We want the strain along [0001] under uniaxial stress at which HfCuN2 (P3m1) has a density of 9.629 g/cm³. A tolerance of 0.010 g/cm³ is allowed. The runs use PBE in Quantum ESPRESSO 7.5. The setting is limited to a fixed set. It can take -4.5, -3, -1.5 and 0 %, and nothing in between.

The first run is at -3 %. It gives 9.552 g/cm³. The current result is too low. We know that stretching a crystal usually lowers its density. So we move to -4.5 %. The result there is 9.629 g/cm³. Close enough. The search stops after two runs.